Calculations with r2SCAN in GPAW were performed for one candidate at a time, in order to identify among 10 crystals of space group I-42m one whose density is 4.644 g/cm³, within 0.080 g/cm³. Each candidate's mean atomic mass, known beforehand, is shown below.

| candidate | mean atomic mass (u) |
|---|---|
| AlCd2AgS4 | 61.0 |
| CdAu2SnS4 | 94.2 |
| CoCu2SnSe4 | 77.6 |
| Be2GaCuS4 | 34.9 |
| ZnAg2GeS4 | 60.2 |
| InCd2CuS4 | 66.4 |
| In4As3P | 89.4 |
| GaIn3Se4 | 91.3 |
| Ga4Sb3As | 89.9 |
| NaLaHf2O6 | 61.5 |

For crystals of space group I-42m, earlier results indicate that the density is mostly higher where the mean atomic mass is higher. This was taken into account when the candidates were chosen.

First, InCd2CuS4 was calculated, yielding a density of 4.751 g/cm³. Too high a result led to the choice of a crystal with a lower mean atomic mass, namely NaLaHf2O6 (61.5 u), which yielded 7.656 g/cm³. Contrary to expectation, the result for NaLaHf2O6 lies further from the target, so the mean atomic mass alone is not decisive. Further candidates were then calculated. As the value exceeded the target, Be2GaCuS4, whose mean atomic mass is lower at 34.9 u, was calculated next and gave 3.501 g/cm³. This result is too low, so a candidate with a higher mean atomic mass was taken next: ZnAg2GeS4, with a mean atomic mass of 60.2 u. It gave 4.662 g/cm³. Since the result corresponds to the target of 4.644 g/cm³, this crystal was taken as the one sought.